Among 9 crystals of space group P4/mmm that contain tantalum, which one has a volume per atom of 19.59 Å³, to within 0.30 Å³? Candidates are calculated one after the other with SCAN in VASP. The table below gives the known mean atomic mass of every candidate.

```
candidate  mean atomic mass (u)
ScTa                        113
TaNbC2                       74
TaAg3                       126
TaCuIr2                     157
TaCo2Ru                     100
Hf3TaN4                      97
HfTa                        180
TaNb                        137
TiTaRu2                     108
```

Among crystals of space group P4/mmm that contain tantalum, a higher mean atomic mass has mostly been found together with a larger volume per atom in earlier results, and the search is directed accordingly.

The first calculation is carried out for TiTaRu2 and yields a volume per atom of 14.76 Å³.

This is too low, so a crystal with a higher mean atomic mass is chosen next: TaCuIr2, with a mean atomic mass of 157 u. It gives 13.93 Å³.

The result for TaCuIr2 moved away from the target, contrary to the rule of thumb, which shows that the mean atomic mass is not the only factor. The search continues. Since the result falls short of the target, the next candidate should have a higher mean atomic mass. HfTa, at 180 u, is selected and yields 19.44 Å³.

This crystal meets the criterion, and no further candidates need to be examined.